At which biaxial strain in the (001) plane does the mean nearest-neighbour distance of Al3GaIn4N8 (Cm) come to 1.9906 Å, within 0.0007 Å? Calculations with PBE in VASP 6.6.1 are used to answer this. Results can be obtained for -0.5, 0, +0.5 and +1 %, and for no setting in between or beyond.

The initial run is at 0 %. It gives 1.9856 Å. So far the result is too low. It is known that stretching a crystal usually moves its atoms apart. This points to +1 % as the next setting, and it gives 1.9927 Å. From a straight line through the two latest points, the target lies at about +0.70 %. At +0.5 %, the nearest setting, the result is 1.9891 Å. The target of 1.9906 Å lies between the results for the neighbouring settings +0.5 % and +1 %. Neither result is within the tolerance, so the search ends without a match. The closest is +0.5 % at 1.9891 Å, and linear interpolation places the target near +0.71 %.